Calculations with SevenNet-0+D3(BJ), run in SevenNet 0.13.0, were set up to find the strain along [11-20] under uniaxial stress at which the volume per atom of Ga6In2Se5S3 (P3m1) reached 24.63 Å³, give or take 0.02 Å³. Only a fixed set of settings was available for the simulations: -1.6, -0.8, 0, +0.8 and +1.6 %.

The initial run was made at 0 % and gave 24.84 Å³.

With the current value too high, the search drew on a basic fact: stretching a crystal usually gives it more volume. Following it, the next run was made at −1.6 % and gave 24.64 Å³. With that, the target of 24.63 Å³ was met, and the search stopped.